Among 11 crystals of four elements, we search for one with a formation energy of -2.0804 eV/atom within 0.1000 eV/atom, calculating each candidate separately with PBEsol in GPAW. For each candidate, the mean nearest-neighbour distance was already available from earlier calculations:

```
candidate    structure  mean nearest-neighbour distance (Å)
HfNbW4C6          P3m1                                2.182
Hf2TiGeO8         P2/m                                1.962
Mg2TaFeO6        Fm-3m                                2.019
SnPb3Te3Se      P4/mmm                                3.100
ZnCd3Cu4Ag4       Pmm2                                2.630
LaAl2BiO6          R32                                2.011
Mg3Zn3Te5Se       P3m1                                2.640
Sc2Ni2SnSe         R3m                                2.525
Mg2HfSnO6       P4/mmm                                2.159
Ba3CaNb2O9    P6_3/mmc                                2.144
CoPtRuSi6         I4mm                                2.368
```

The next candidate was chosen using a trend from earlier results for crystals of four elements: a larger mean nearest-neighbour distance mostly goes with a higher formation energy. The first candidate is Sc2Ni2SnSe, and its formation energy comes out as -0.8447 eV/atom. The value lies above the target. The next candidate, Mg2HfSnO6, has a smaller mean nearest-neighbour distance of 2.159 Å and gives -2.0963 eV/atom. The search stopped here, since this crystal gives the required value within the tolerance.